**Effective hole mass across crystals that contain arsenic: search for a target value**

Using SIESTA with LDA, candidates from 10 crystals that contain arsenic are calculated one by one until one has an effective hole mass of 0.346 mₑ within 0.009 mₑ. Each candidate's band gap, known from earlier calculations, is shown in the table.

```
candidate            band gap (eV)
GaAlAs2 (R3m)                  0.9
Al3AsP2 (Imm2)                 1.3
Al3Ga3Sb4As2 (C222)            0.6
Mg4AsBr5 (P-62m)               1.9
Al3Ga2As3P2 (R3m)              1.2
Al3B2As3P2 (R3m)               0.5
Ga2BSbAs2 (P3m1)               0.9
Al2GaIn2As5 (C2)               0.8
Al4AsP3 (Amm2)                 1.2
Ga4In4As3P5 (P1)               0.6
```

Earlier results for crystals that contain arsenic show that those with a larger band gap mostly have a larger effective hole mass. This guides the choice. A first calculation, for Al3Ga3Sb4As2, returns 0.117 mₑ. Too low. Turning to a larger band gap, the next candidate is Al2GaIn2As5 (0.8 eV), which gives 0.119 mₑ. Below target, so the search moves to a larger band gap: GaAlAs2 at 0.9 eV gives 0.137 mₑ. That is too low, so a crystal with a larger band gap is next: Al3Ga2As3P2, whose band gap is 1.2 eV. It gives 0.213 mₑ. Since the result falls short of the target, Al3AsP2 follows, with a larger band gap of 1.3 eV, and yields 0.345 mₑ. With a result matching 0.346 mₑ, this crystal is the one looked for. It took five runs.